At which biaxial strain in the (111) plane does the density of Ni3Pt (Cu3Au type) reach 13.334 g/cm³, within 0.030 g/cm³? Calculations with PBEsol in GPAW answer this. The search is limited to the settings -1, 0, +1 and +2 %, since runs are possible there and nowhere else.

The first setting is 0 %, and it gives 13.176 g/cm³.

The current result is too low, and stretching a crystal usually lowers its density. The search therefore continues with −1 %, which gives 13.354 g/cm³.

This is within the tolerance, and the search ends after two runs.